This entry searches 11 point defects in crystals that contain indium for one with a defect formation energy of -2.58 eV, within 0.10 eV. Candidates are calculated one by one with PBE+D3(BJ) in Quantum ESPRESSO 7.5.

From earlier calculations, the candidates have the following values of maximum shift of a host atom.

```
candidate    crystal structure                                                                              defect  max. shift of a host atom (Å)
Ga2In2TeSe3               P3m1  Ga vacancy (site 2 of 2), −3% biaxial strain in the (0001) plane, cell of 31 atoms                           1.17
GaInS2                     R3m                                                        In vacancy, cell of 27 atoms                           1.74
GaIn3Te2Se2               P3m1                                          In vacancy (site 3 of 3), cell of 31 atoms                           1.34
GaIn3Se3S                 P3m1                                          Se vacancy (site 1 of 3), cell of 31 atoms                           0.29
InSe                     P-6m2           In interstitial, +2% biaxial strain in the (0001) plane, cell of 33 atoms                           0.42
In2SeS                     R3m                                                  Se-on-S antisite, cell of 28 atoms                           0.04
GaIn3Se4                  P3m1                                                    F interstitial, cell of 33 atoms                           0.10
In2BiSb                   P4mm                                                 Bi-on-In antisite, cell of 32 atoms                           0.10
Ga3InTeSe3                P3m1         Ga interstitial, −2.4% biaxial strain in the (0001) plane, cell of 33 atoms                           0.29
GaIn2S4                   P3m1                                          In vacancy (4-fold site), cell of 27 atoms                           0.49
In4Se3S                   P3m1                                                   Se interstitial, cell of 33 atoms                           1.23
```

Trend for point defects in crystals that contain indium: larger maximum shift of a host atom, mostly higher defect formation energy. Used to guide the search. Starting with the Ga vacancy in Ga2In2TeSe3 gives a defect formation energy of 1.73 eV. Too high, so the search moves to a smaller maximum shift of a host atom. The F interstitial in GaIn3Se4 has 0.10 Å and gives -2.54 eV. This crystal meets the target. Done.